Our task is to find, among 10 crystals that contain niobium, a crystal with a mean nearest-neighbour distance of 2.0631 Å, within 0.0070 Å. Each candidate is calculated in turn with PBEsol, using SIESTA 5.4.2. To steer the search we use the mean atomic mass, which is already known for every candidate, as shown in the table below.

```
candidate	mean atomic mass (u)
Nb4VC2N3 (P-6m2)	49
TaNbN2 (Imm2)	75
K2TaNbO6 (Pm)	45
Nb5C2N3 (R-3m)	53
K2TaNbO6 (Pmm2)	45
Na2TaNbO6 (R-3)	42
KNaNb2O6 (R3m)	34
HfNbCN (R3m)	74
NbFeSn2O6 (P4/mmm)	48
SrNbSbS6 (P312)	55
```

Within crystals that contain niobium, earlier results show that a larger mean nearest-neighbour distance is mostly found together with a higher mean atomic mass, and we let this guide the choice.

1. Beginning with HfNbCN, we find a mean nearest-neighbour distance of 2.2328 Å.
2. Since the result is too high, SrNbSbS6 comes next. Its mean atomic mass of 55 u is lower. The calculation gives 2.5061 Å.
3. Contrary to the rule of thumb, SrNbSbS6 took us further from the target, which shows that the mean atomic mass does not decide everything. The search goes on. As the last result is too high, we pick KNaNb2O6, whose mean atomic mass of 34 u is lower, and find 2.0625 Å.

That falls within the tolerance, so the search ends here with this crystal after three runs.